The aim is to find the strain along [001] under uniaxial stress at which Ag3Pd (I4/mmm) has a minimum optical phonon frequency of 110.95 cm⁻¹, to within 0.40 cm⁻¹. Calculations use PET-OMat-S in UPET. Only the settings -1.5, 0, +1.5 and +3 % can be used.

We start at +3 %. The result is 108.09 cm⁻¹.

The search started at an end of the range. That result is too low. The remaining settings all lie on one side. We run +1.5 % next and obtain 111.09 cm⁻¹.

This is within the tolerance, so the search ends.